The band gap of KLaSiS4 (P2_1/m) should come to 2.76 eV, within 0.02 eV. The biaxial strain in the (001) plane that achieves this is sought with TPSS in Quantum ESPRESSO. Geometries were taken from r2SCAN relaxations done before these calculations. At -1.2, 0, +1.2 and +2.4 % a run is possible, and at no other setting.

Starting at -1.2 % yields 2.73 eV.

Already at an end of the range, the first run gave a value that is too low. That leaves settings on one side only. Next is +1.2 %, which gives 2.85 eV.

Between -1.2 % and +1.2 % the value crosses the target. A run at 0 %, which lies between, gives 2.81 eV.

The search ends without a match. Between the neighbouring settings -1.2 % and 0 % the target of 2.76 eV is crossed, yet both results miss the tolerance. -1.2 % comes closest, at 2.73 eV. Linear interpolation puts the target near -0.8 %.